Which of the 11 crystals of space group R3m reaches an electronic permittivity of 7.114, within 0.200, follows from calculations with PBE in VASP 6.6.1, run for one candidate at a time.

Earlier calculations provide the minimum direct gap of every candidate. The table shows these values.

| candidate | minimum direct gap (eV) |
|---|---|
| KNO3 | 2.969 |
| LiNO3 | 2.550 |
| LiAlO2 | 5.404 |
| RbScPBr | 2.126 |
| NaNO3 | 2.590 |
| MgAlInO4 | 2.684 |
| BaPbSeS | 1.689 |
| MgHfO3 | 2.639 |
| TiGe2SnO6 | 1.846 |
| BaSrSO | 2.495 |
| NbCu3Se3S | 1.862 |

For crystals of space group R3m, earlier results link a larger minimum direct gap to a lower electronic permittivity in most cases. The choice of the next candidate follows this trend.

1. A calculation for MgAlInO4, the first candidate, gives an electronic permittivity of 3.640.
2. Since the value lies below the target, the search picks BaPbSeS, whose minimum direct gap of 1.689 eV is smaller. It gives 7.870.
3. By a linear estimate, the target corresponds to a minimum direct gap of about 1.867 eV. Of the candidates left, NbCu3Se3S with 1.862 eV comes closest and returns 7.007.

This matches the target of 7.114, and the search ends after three runs.